Search over 15 crystals that contain zirconium for a refractive index of 3.08, within 0.04. One PBEsol calculation per candidate, run in Quantum ESPRESSO 7.5. The candidates and their band gaps, as found in earlier calculations, are as follows.

```
candidate          structure  band gap (eV)
ZrHfSi2O8              I-4m2           4.78
ZrO2                  Pca2_1           3.86
ZrHfO4                  Pmmn           4.20
ZrHf3O8                 Amm2           4.38
ZrHfO4                I4_1/a           4.30
BaZrO3      cubic perovskite           3.16
Zr2HfTiO8               C222           3.06
ZrO2                fluorite           3.33
Ba2ZrPbO6               I4/m           2.18
Zr2CN4                 P-3m1           2.01
ZrSi3C4                 Amm2           0.83
ZrSi4GeN8              F-43m           2.87
Zr2TiZn3N6              P31m           1.73
ZrHf3O8                P-4m2           4.37
KBaZrNbO6              F-43m           2.30
```

Among crystals that contain zirconium, a larger band gap has mostly gone with a lower refractive index in earlier results. The search uses this to pick candidates.

Run 1, ZrHf3O8 (P-4m2): 2.27. Too low, so a crystal with a smaller band gap is next: Zr2TiZn3N6 (band gap 1.73 eV). It gives 3.11. That is within the tolerance around the target of 3.08, so this crystal is the answer. The search took two runs.